We now ask which of 13 antimony-doped crystals has a change in volume per atom of 0.554 %, within 0.100 %, calculating the change in volume per atom for one candidate at a time with PBEsol in GPAW. From earlier calculations we already know the distance to the site's neighbours of each candidate, as listed in the following table.

| candidate | crystal structure | defect | mean distance to neighbours (Å) |
|---|---|---|---|
| Si5Ge | I-4m2 | Sb-doped, cell of 30 atoms | 2.595 |
| ZnTe | zinc blende | Sb-doped, cell of 32 atoms | 2.559 |
| SnTe | rock salt | Sb-doped, cell of 32 atoms | 3.054 |
| ZnSiH2O4 | Pm | Sb-doped, cell of 32 atoms | 2.134 |
| SnC | wurtzite | Sb-doped, cell of 36 atoms | 2.158 |
| NaSn2BiO6 | R3 | Sb-doped, cell of 30 atoms | 2.065 |
| Cu2ZnSnSe4 | I-4 | Sb-doped, cell of 32 atoms | 2.678 |
| MnSe | R-3m | Sb-doped, cell of 28 atoms | 2.731 |
| SrLi4Se2Br2 | P4/mmm | Sb-doped, cell of 36 atoms | 2.783 |
| PbTe | rock salt | Sb-doped, cell of 32 atoms | 3.135 |
| Ge2TeS | Cm | Sb-doped, cell of 36 atoms | 2.972 |
| HfSiC2 | P3m1 | Sb-doped, cell of 32 atoms | 2.143 |
| Si5Ge3 | P3m1 | Sb-doped, cell of 32 atoms | 2.595 |

Since earlier results for antimony-doped crystals mostly pair a larger distance to the site's neighbours with a smaller change in volume per atom, we can use the distance to the site's neighbours to steer the search among these candidates.

1. The search opens with Sb-doped Si5Ge, whose calculated change in volume per atom is 1.527 %.
2. Since the result is too high, Sb-doped SrLi4Se2Br2 comes next. Its distance to the site's neighbours of 2.783 Å is larger. The calculation gives -0.372 %.
3. If we draw a straight line through the last two results, the target falls at a distance to the site's neighbours of roughly 2.691 Å. The closest remaining candidate is Sb-doped Cu2ZnSnSe4, at 2.678 Å, which yields 0.562 %.

This crystal thus meets the target of 0.554 % within the tolerance, and the search is complete after three runs.